Question: at which biaxial strain in the (0001) plane does the strain normal to the plane of Ti2AlC (P6_3/mmc) come to -0.39 %, within 0.09 %? I answer it with LDA calculations in Quantum ESPRESSO 7.5. I can only run the calculation at -2, -1, +1 and +2 %.

First run, at -2 %: 0.98 %. The value so far is too high. Since a crystal that is stretched in a plane usually gets thinner across it, I moved to -1 %, which gave 0.48 %. Drawing a straight line through the last two results, I expect the target at about +0.7 %. At +1 %, the nearest setting, the result is -0.44 %. That is within the tolerance, so I stop here.